Zr6TiN7 (R-3m): biaxial strain in the (0001) plane for a specified volume per atom

Task: find the biaxial strain in the (0001) plane at which the volume per atom of Zr6TiN7 (R-3m) reaches 11.987 Å³, within 0.010 Å³. Calculations with PET-OMat-S in UPET answer this. Permitted settings for the runs are 0, +0.5, +1 and +1.5 %. Intermediate values are not available.

Run 1 is at 0 %: 11.783 Å³. The current value is too low, and stretching a crystal usually gives it more volume. The search therefore moves to +1 %. The result there is 11.916 Å³. A straight line through the last two runs reaches the target near +1.53 %. The nearest available setting, +1.5 %, gives 11.983 Å³. With this result inside the tolerance, the search ends. It took three runs.

All runs are collected in the following table in the order of execution.

```
strain (%)  volume per atom (Å³)
0                         11.783
1                         11.916
1.5                       11.983
```